### Reaching a target mean nearest-neighbour distance in SiC (zinc blende) by varying the biaxial strain in the (111) plane

The task is to find the biaxial strain in the (111) plane that brings the mean nearest-neighbour distance of SiC (zinc blende) to 1.8836 Å, within 0.0010 Å. Each run is a PBEsol calculation in Quantum ESPRESSO 7.5. Runs are available only at -0.5, 0, +0.5 and +1 %.

At +0.5 %, the first run yields 1.8873 Å. At this point the value is too high. A known fact helps here: stretching a crystal usually moves its atoms apart. It points the search toward -0.5 %. The value for -0.5 % is 1.8792 Å.

Fitting a straight line to the last two runs gives about +0.04 %. So the next run is at 0 %. It gives 1.8862 Å. Consider the neighbours -0.5 % and 0 %. One result lies below 1.8836 Å, the other above. Both lie outside the tolerance. The closer of the two is 0 %, at 1.8862 Å. Drawing a straight line between them gives about -0.19 % for the target.